For MgSn5O6 (P4mm), which biaxial strain in the (001) plane gives a band gap of 0.49 eV, to within 0.03 eV? Calculations with PBE+D3(BJ), run in VASP, will tell us. Calculations can only be run at the following settings: -1.2, 0, +1.2 and +2.4 %.

At +2.4 %, the first calculation gives 0.80 eV. At the extreme setting the value is too high. With no setting further out to try, the search has to continue on the opposite side, and 0 % is the next candidate. Its result is 0.47 eV. This result is close enough to the target, so no further runs are needed. If we interpolate between the runs, exactly 0.49 eV corresponds to about +0.15 %.